The aim here is to find the biaxial strain in the (001) plane for which MgO (rock salt) has a volume per atom of 9.036 Å³, to within 0.020 Å³. Calculations were carried out with UPET at the PET-MAD-S 1.6+D3(BJ) level. Runs are available at -0.8, 0, +0.8 and +1.6 % and at no other settings.

The initial setting of 0 % results in 9.141 Å³. Because stretching a crystal usually gives it more volume, a result that is too high points towards -0.8 %. The calculation at that setting gives 9.033 Å³.

This meets the target within the tolerance, and the search is therefore complete. Interpolation between the calculated points suggests that exactly 9.036 Å³ corresponds to approximately -0.778 %.